In this exercise we look among 14 crystals with the Heusler structure that contain copper for one with an entropy at 298 K of 40.55 J/(K·mol of atoms), within 0.50 J/(K·mol of atoms). The entropy at 298 K is calculated for one candidate at a time with PET-OMAD-S in UPET 0.3.1.

The following table shows the mean nearest-neighbour distance for each candidate, as obtained in earlier calculations.

\begin{tabular}{lr}
\hline
candidate & mean nearest-neighbour distance (Å) \\
\hline
Y2ZnCu & 3.0103 \\
YCu2Pb & 2.8823 \\
LiZnCu2 & 2.5020 \\
ZrAlCu2 & 2.6715 \\
TiGaCu2 & 2.5719 \\
ScAlCu2 & 2.6530 \\
YInCu2 & 2.8312 \\
Al2CuRh & 2.5670 \\
YCu2Sn & 2.8312 \\
TiInCu2 & 2.6688 \\
Al2NiCu & 2.5139 \\
ZrInCu2 & 2.7465 \\
TiAlCu2 & 2.5794 \\
ScInCu2 & 2.7350 \\
\hline
\end{tabular}

The choice of candidates is guided by earlier results for crystals with the Heusler structure that contain copper, in which a larger mean nearest-neighbour distance mostly comes with a higher entropy at 298 K.

The calculation for ScInCu2, our first candidate, yields 36.66 J/(K·mol of atoms).

Because the value is below the target, we look for a larger mean nearest-neighbour distance and take YInCu2 (2.8312 Å). Its result is 40.25 J/(K·mol of atoms).

That makes this crystal the one sought, and no further candidates need to be checked.